Among 10 crystals that contain arsenic, one with an effective hole mass of 0.263 mₑ within 0.010 mₑ is sought. PBE calculations in CP2K treat one candidate at a time. All crystal structures are those relaxed with r2SCAN before the present runs. Known minimum direct gap of the candidates, from earlier calculations:

```
candidate     structure  minimum direct gap (eV)
Al6As5P              Pm                     1.51
Al2InAs2P         I-4m2                     1.22
Al2AsP             P3m1                     1.90
Al4GaAs5             Cm                     1.69
Al2GaAs3           Imm2                     1.41
Al4Sb3As           Amm2                     0.48
Al3Ga4As7            Cm                     1.04
Y2Mg3As4          P-43m                     1.75
TaNb2AsO10         Amm2                     3.11
Al3Ga3Sb4As2         Cm                     0.43
```

Among crystals that contain arsenic, a larger minimum direct gap has mostly gone with a larger effective hole mass in earlier results. The choice of the next candidate relies on this, within crystals that contain arsenic only.

1. The first candidate is Y2Mg3As4, with an effective hole mass of 0.453 mₑ.
2. The next candidate, Al6As5P, has a smaller minimum direct gap of 1.51 eV and gives 0.259 mₑ.

With this result the crystal meets the target of 0.263 mₑ, after two runs in all.